## Crystals of the CsCl type: finding a crystal by its maximum zone-centre phonon frequency without LO shift

Among 10 crystals of the CsCl type, find one with a maximum zone-centre phonon frequency without LO shift of 336.4 cm⁻¹ to within 8.0 cm⁻¹. Each candidate needs its own RPBE calculation in VASP 6.6.1.

Below is the volume per atom for each candidate. These values come from earlier calculations.

<table>
<tr><th>candidate</th><th>volume per atom (Å³)</th></tr>
<tr><td>RuSi</td><td>12.8</td></tr>
<tr><td>CoB</td><td>7.8</td></tr>
<tr><td>AlCo</td><td>11.8</td></tr>
<tr><td>CaCd</td><td>30.2</td></tr>
<tr><td>ZrRu</td><td>17.8</td></tr>
<tr><td>ZrOs</td><td>17.9</td></tr>
<tr><td>MnZn</td><td>14.2</td></tr>
<tr><td>AlIr</td><td>13.9</td></tr>
<tr><td>ZnCu</td><td>13.6</td></tr>
<tr><td>ZnAu</td><td>16.7</td></tr>
</table>

Among crystals of the CsCl type, a larger volume per atom mostly goes with a lower maximum zone-centre phonon frequency without LO shift. We use this to choose the next candidate. Our first choice is ZnCu. The calculation gives 185.1 cm⁻¹. The value falls short. We choose CoB next, since its volume per atom, 7.8 Å³, is smaller. It gives 333.8 cm⁻¹. The search ends here. This crystal is the one.